Question: which of 12 crystals that contain titanium reaches a density of 8.905 g/cm³, to within 0.200 g/cm³? Candidates are run one after another with MACE-MPA-0 in MACE. The candidates and their known values of mean atomic mass are listed below.

| candidate | mean atomic mass (u) |
|---|---|
| Ti4NiPt3Ge4 (R3m) | 93.83 |
| TiNi5Si2B (Amm2) | 45.37 |
| HfTi3 (P4/mmm) | 80.52 |
| Ti3GeO8 (P3m1) | 28.69 |
| HfTi2VO8 (Imm2) | 37.76 |
| ZrHfTi2O8 (P2/m) | 41.12 |
| TiMn2 (P6_3/mmc) | 52.58 |
| TiTaZnSi (Fmmm) | 80.57 |
| HfTi3Ni4Si4 (P-43m) | 55.77 |
| Hf2TiNbO8 (P2) | 52.15 |
| Ti2CoPtSi2 (P2_1/m) | 67.65 |
| TiNb3Al12 (Im-3m) | 40.65 |

In earlier results for crystals that contain titanium, the ones with a higher mean atomic mass have mostly had a higher density too. We use this to pick the next candidate. First up is Ti3GeO8. Its density comes out at 1.991 g/cm³. Since that is too low, we pick Ti4NiPt3Ge4, whose mean atomic mass is higher at 93.83 u. Its result is 8.976 g/cm³. That matches the target of 8.905 g/cm³, so the search ends here.